## Selection from crystals with the cubic Laves structure by maximum atomic spin moment

Calculations with PBE in CP2K 2026.2 were used to find, among 9 crystals with the cubic Laves structure, one whose maximum atomic spin moment is 1.777 μB, within 0.060 μB. One candidate was calculated at a time. The crystal structures had been relaxed with PBEsol before these calculations were made.

Listed below is the density of states near the Fermi level of each candidate, taken from earlier calculations.

| candidate | DOS within 0.2 eV of the Fermi level (states/eV per atom) |
|---|---|
| LuCo2 | 1.034 |
| ScFe2 | 0.723 |
| MgRu2 | 1.301 |
| LuFe2 | 0.880 |
| HfFe2 | 0.632 |
| TaCo2 | 1.332 |
| YFe2 | 1.050 |
| ZrFe2 | 0.694 |
| LuMn2 | 1.362 |

Among crystals with the cubic Laves structure, earlier results indicate that the maximum atomic spin moment is mostly smaller where the density of states near the Fermi level is higher. This served as a guide in the search.

1. First, LuMn2 was calculated, with a result of 0.000 μB.
2. Too low a result was obtained, and the next candidate, ScFe2, was picked for its lower density of states near the Fermi level of 0.723 states/eV per atom. Its result is 1.762 μB.

This agrees with the target of 1.777 μB within the tolerance, and the search was concluded with this crystal. In total, two runs were made.